## Which of the crystals of space group I4/mmm that contain molybdenum has the wanted density?

Which of 10 crystals of space group I4/mmm that contain molybdenum has a density of 9.33 g/cm³, within 0.30 g/cm³? We calculate the density for one candidate at a time with PBEsol in GPAW. Each candidate comes with a known mean atomic mass, as listed below.

| candidate | mean atomic mass (u) |
|---|---|
| Al2Mo | 50 |
| AlFe2Mo | 59 |
| ZrMo2CN2 | 54 |
| VMo2 | 81 |
| MoN | 55 |
| Ti3MoC4 | 36 |
| W2Mo | 155 |
| TaMo2 | 124 |
| Al3Mo | 44 |
| NbMo2 | 95 |

Within crystals of space group I4/mmm that contain molybdenum, earlier results show the mean atomic masses and densities mostly rising together, with a higher mean atomic mass usually meaning a higher density. This is what guides our choice.

Starting with Al2Mo, we get 5.49 g/cm³. That is too low, so next comes a crystal with a higher mean atomic mass: NbMo2, whose mean atomic mass is 95 u. It gives 9.87 g/cm³. A straight line through the last two results puts the target at a mean atomic mass of about 89 u. Of the candidates left, VMo2 comes nearest (81 u), and it gives 9.27 g/cm³. The value agrees with the target within the tolerance, and the search is complete after three runs.